## In-plane Young's modulus screening of single layers

The task is to find which of 9 single layers has an in-plane Young's modulus of 41 N/m, within 3 N/m. We calculate the in-plane Young's modulus one candidate at a time with PBEsol in the unnamed plane-wave code. For each candidate, the mean nearest-neighbour distance is known from earlier calculations and appears in the following table.

```
candidate	mean nearest-neighbour distance (Å)
TaWTe3S	2.5591
BaIF	2.9346
GeSb2Se4	2.7543
HfPtTe2SeS	2.5661
AlIn5TeSe3S2	2.5311
Si4BrN4Cl3	1.9992
Al6TeSe3S2	2.4131
MgTiO3	1.9042
ZrHf2S6	2.5322
```

For single layers, earlier results link a larger mean nearest-neighbour distance to a lower in-plane Young's modulus in most cases, and the search follows this trend.

The first calculation, for AlIn5TeSe3S2, returns an in-plane Young's modulus of 52 N/m. Above target. Next comes HfPtTe2SeS, with a larger mean nearest-neighbour distance (2.5661 Å), and the result is 39 N/m. This crystal fits the target of 41 N/m, and the search stops here.